Search for a target surface energy in a set of films with (11-20) faces

This brief records a search among 12 films with (11-20) faces for a surface energy of 0.434 J/m² (tolerance 0.050 J/m²). Each candidate is calculated in turn with VASP 6.6.1 at the r2SCAN level. Earlier calculations provide the mean nearest-neighbour distance for every candidate, as given in the following table.

| candidate | crystal structure | film | mean nearest-neighbour distance (Å) |
|---|---|---|---|
| AlAs(11-20) | wurtzite | 14.0 Å | 2.43 |
| Mg2Cd3Te5(11-20) | R3m | 6.9 Å | 2.77 |
| GaHgSbTe(11-20) | R3m | 6.6 Å | 2.66 |
| CrCuS2(11-20) | R3m | 5.2 Å | 2.25 |
| KBiS2(11-20) | R-3m | 4.2 Å | 2.68 |
| TaSiC2(11-20) | R3m | 9.6 Å | 1.91 |
| GaInO3(11-20) | R3c | 5.3 Å | 1.96 |
| AlSb(11-20) | wurtzite | 8.7 Å | 2.65 |
| Ga2SbP(11-20) | P3m1 | 4.1 Å | 2.37 |
| Ga2PN(11-20) | R3m | 7.0 Å | 2.01 |
| Zn4HgTe5(11-20) | R3m | 4.4 Å | 2.59 |
| CdHgTeS(11-20) | P3m1 | 4.4 Å | 2.54 |

In earlier results for films with (11-20) faces, the mean nearest-neighbour distance and the surface energy mostly move in opposite directions, so that a larger mean nearest-neighbour distance tends to accompany a lower surface energy. This informs the choice of candidate. For the first candidate, GaInO3(11-20), the surface energy comes out as 1.363 J/m². The value lies above the target. Moving to a larger mean nearest-neighbour distance, the next choice is CdHgTeS(11-20) (mean nearest-neighbour distance: 2.54 Å), with the result 0.139 J/m². Drawing a straight line through the last two points gives a mean nearest-neighbour distance of approximately 2.40 Å. Among the candidates not yet calculated, Ga2SbP(11-20) (2.37 Å) is nearest, and it gives 0.420 J/m². This is the crystal that was sought, and the search ends here.